The aim here is to identify, among 10 crystals of space group R32 that contain oxygen, a crystal whose transverse speed of sound equals 4.9 km/s within 0.1 km/s. Candidates are calculated one after another with r2SCAN in the unnamed code. The candidates, together with their mean nearest-neighbour distances from earlier calculations, are listed below.

| candidate | mean nearest-neighbour distance (Å) |
|---|---|
| ZnSnO3 | 2.0262 |
| ScInO3 | 2.0974 |
| ScAlO3 | 1.9543 |
| YInO3 | 2.1820 |
| LiTa2AgO6 | 2.0321 |
| YAlO3 | 2.0073 |
| YTlO3 | 2.2249 |
| ScGaO3 | 1.9933 |
| CdSnO3 | 2.1063 |
| AlGaO3 | 1.8911 |

Among crystals of space group R32 that contain oxygen, a larger mean nearest-neighbour distance has in earlier results mostly gone together with a lower transverse speed of sound. The search draws on this tendency.

The search begins with ZnSnO3, whose transverse speed of sound is calculated to be 3.0 km/s. To raise the result, the search moves to a smaller mean nearest-neighbour distance, selecting AlGaO3 (1.8911 Å). The value obtained is 4.9 km/s. With this value, the crystal meets the target of 4.9 km/s and the search is complete after two runs.